Calculations with PBE in VASP 6.6.1 locate the share of Ga replaced by Zn that brings the lattice parameter c of GaN (wurtzite) to 5.32 Å, within 0.01 Å. Results are available solely for 0, 5.56, 12.5 and 25 %.

The search starts at 5.56 %, with 5.26 Å.

The result falls short of the target, and a single run fixes no direction, so a trial at 25 % is made, giving 5.32 Å. The target of 5.32 Å is thus met within the tolerance.